Our target is a volume per atom of 12.530 Å³ for Zr3Al3C5 (P6_3/mmc), within 0.020 Å³. We vary the strain along [0001] under uniaxial stress and calculate each setting with SevenNet-l3i5 in SevenNet. At present the workflow accepts just the settings 0, +1, +2 and +3 %.

At 0 %, the first calculation yields 12.342 Å³. The result so far is too low. Since stretching a crystal usually gives it more volume, the search moves to +2 %, which gives 12.490 Å³. The last two runs define a straight line that meets the target at roughly +2.5 %. We take +3 %, the nearest available setting, and obtain 12.567 Å³. The results for the neighbouring settings +2 % and +3 % straddle 12.530 Å³, and neither is close enough. The search settles on +3 %, the closer of the two, with 12.567 Å³. A linear fit between them reaches the target at about +2.5 %.

The following table collects every run from the steps above in the order we carried them out.

```json
[
  {"strain (%)": 0, "volume per atom (Å³)": 12.342},
  {"strain (%)": 2, "volume per atom (Å³)": 12.490},
  {"strain (%)": 3, "volume per atom (Å³)": 12.567}
]
```